Films that contain antimony: selection by electron affinity

The search covers 10 films that contain antimony, with the goal of an electron affinity of 3.69 eV to within 0.03 eV. Candidates are calculated one by one with HSE06 as implemented in the unnamed plane-wave code. All structures had first been relaxed using PBEsol, and these calculations start from the relaxed geometries.

The following table summarizes the band gap of the candidates, as obtained in earlier calculations.

```
candidate,crystal structure,film,band gap (eV)
ScGe2SbTe5(010),Cm,11.9 Å,1.17
AlInSbAs(11-20),P3m1,13.0 Å,1.44
In5Sb2As3(110),–,"11 Å, Sb at the surface",0.99
GaSb(11-20),wurtzite,10.8 Å,1.36
AlGaInSb3(100),Imm2,4.4 Å,1.52
AlGa2SbAs2(11-20),P3m1,8.2 Å,1.39
AlIn4Sb2P3(010),Cm,8.5 Å,1.68
Rh4SbAs3Te4(001),–,"12 Å, Sb at the surface",0.63
Al2GaSb3(11-20),P3m1,6.5 Å,0.40
Ga3InSb2AsP(010),Cm,10.5 Å,1.24
```

The choice is guided by earlier results for films that contain antimony, in which a larger band gap was mostly accompanied by a smaller electron affinity.

1. For the first candidate, Al2GaSb3(11-20), the calculated electron affinity is 4.75 eV.
2. Since the result is above the target, a crystal with a larger band gap is chosen next. This is AlGaInSb3(100), whose band gap is 1.52 eV, and its result is 3.69 eV.

Since this result is within the tolerance of the target value, the search among the candidates is complete.